Matching a wanted band gap among crystals that contain zinc

There are 10 crystals that contain zinc to choose from. We want one with a band gap of 1.567 eV, give or take 0.100 eV. Each candidate is calculated in turn with HSE06 in VASP 6.6.1. The atom positions and cell shapes come from an earlier relaxation with PBEsol. The table below gives the mean atomic mass of each candidate, which is known in advance.

| candidate | structure | mean atomic mass (u) |
|---|---|---|
| Zn4Se3S | P-43m | 66 |
| Mg2ZnCdO4 | P4/mmm | 36 |
| Zn5TeSe4 | Imm2 | 77 |
| MgZn2O3 | I4/mmm | 34 |
| ZnHgSe2 | R3m | 106 |
| Zn3BeTeS3 | R3m | 54 |
| MgZn2S3 | P3m1 | 42 |
| ZnCdO2 | Pmc2_1 | 52 |
| ZnS | zinc blende | 49 |
| MgZn3Se4 | Pm-3m | 67 |

For crystals that contain zinc, earlier results point one way. When the mean atomic mass is higher, the band gap is mostly smaller. That helps decide which candidate to try. The search begins with Mg2ZnCdO4. The calculation gives 1.835 eV. The result is above the target. We turn to a crystal with a higher mean atomic mass: MgZn2S3, at 42 u. Its result is 3.601 eV. The result for MgZn2S3 moved away from the target, against the rule of thumb. So the mean atomic mass is not all that counts. The search goes on. To bring the value down, we need a higher mean atomic mass. MgZn3Se4 has 67 u and gives 0.000 eV. Fitting a straight line to the last two results gives a mean atomic mass of about 56 u. So Zn3BeTeS3 is next, at 54 u. Its result is 1.431 eV. A straight line through the last two results puts the target at a mean atomic mass of about 53 u. Of the crystals left, ZnCdO2 comes closest, at 52 u. It gives 1.569 eV. This is the crystal the search was looking for.